Target: a formation energy of -1.8790 eV/atom ± 0.0300 eV/atom for Zn2Al3InO8 (Cm). The setting varied is share of Al replaced by Ga, and each run is a PBE calculation in VASP. The available settings are limited to 0, 33.3, 66.7 and 100 %.

Starting at 100 %, the value obtained is -1.6556 eV/atom. The first run used a setting at one end of the available range, and its value was too high. Only settings on one side therefore remain, and the next is 66.7 %, which gives -1.8650 eV/atom. The value is accepted, being within the tolerance, and the search ends.